The aim here is to find the strain along [111] under uniaxial stress for which Ga (I-43d) has a volume per atom of 17.816 Å³, to within 0.006 Å³. Calculations were carried out with VASP 6.6.1 at the r2SCAN level. Runs are available at -1.6, -0.8, 0, +0.8 and +1.6 % and at no other settings.

The first run, at +0.8 %, gives 17.841 Å³. Because stretching a crystal usually gives it more volume, a result that is too high points towards −0.8 %. The calculation at that setting gives 17.795 Å³. A straight line through the last two runs reaches the target at about −0.07 %. The nearest available setting is 0 %, which gives 17.812 Å³. As this falls within the tolerance, the search stops, having taken three runs in total.